To find the biaxial strain in the (11-20) plane giving CdZnS2 (P3m1) a minimum direct gap of 1.153 eV (tolerance 0.020 eV), a series of PBEsol calculations was carried out in GPAW 26.7.0. Results can only be obtained for 0, +1.5, +3 and +4.5 %.

Starting at 0 %, the result is 1.290 eV. With the first result too high at an end of the range, only one side of the settings was left to try. Setting +1.5 % came next and yielded 1.143 eV. As this is within the tolerance around the target, the search ends.